**Matching a target formation energy within crystals that contain strontium**

The question is which of 13 crystals that contain strontium reaches a formation energy of −2.101 eV/atom within 0.100 eV/atom. Each candidate gets its own MACE-MPA-0 calculation in MACE 0.3.16.

Below is the volume per atom of each candidate, taken from earlier calculations.

\begin{tabular}{lrr}
\hline
candidate & structure & volume per atom (Å³) \\
\hline
Sr4ZrHf2SnO12 & P2/m & 13.98 \\
Sr2GaSbO6 & I4/m & 12.71 \\
Sr2NbAuO6 & Fm-3m & 14.12 \\
KSrTaNbO6 & F-43m & 13.37 \\
Sr3LiIrO6 & R-3c & 14.08 \\
Ba3Sr2Bi3 & P-4m2 & 43.55 \\
Sr2TiOsS6 & I4/m & 20.96 \\
SrSeS & Cmme & 29.09 \\
Sr2PbO3 & Immm & 18.16 \\
Sr3ZnO & Pm-3m & 27.89 \\
SrB2 & P6/mmm & 13.89 \\
Sr3Ca5 & I4/mmm & 46.86 \\
Ba2SrTi3O9 & Pm & 13.09 \\
\hline
\end{tabular}

For crystals that contain strontium, earlier results suggest that the formation energy is mostly higher when the volume per atom is larger. I pick the next candidate with this in mind. The first candidate is Sr2TiOsS6, and its formation energy comes out as −1.114 eV/atom. Too high, so I move to a smaller volume per atom and pick Ba2SrTi3O9 (13.09 Å³). The result is −3.252 eV/atom. Going by a straight line through the last two results, the target lies near a volume per atom of 17.33 Å³. The closest remaining candidate is Sr2PbO3, at 18.16 Å³, which gives −2.089 eV/atom. This is the crystal I was looking for.